For GaCu6Pt (P4/mmm), the question is at which biaxial strain in the (110) plane the density reaches 10.67 g/cm³, within 0.01 g/cm³. Calculations with MACE-MPA-0 in MACE answer it one run at a time. The calculations can only be carried out at a fixed set of settings, namely -3, -2, -1 and 0 %.

At 0 %, the starting point, the result is 10.47 g/cm³. It is known that stretching a crystal usually lowers its density. Because the result obtained so far is too low, the next run uses -2 %, and it yields 10.67 g/cm³. The target of 10.67 g/cm³ has now been reached closely enough, and the search finishes after two runs.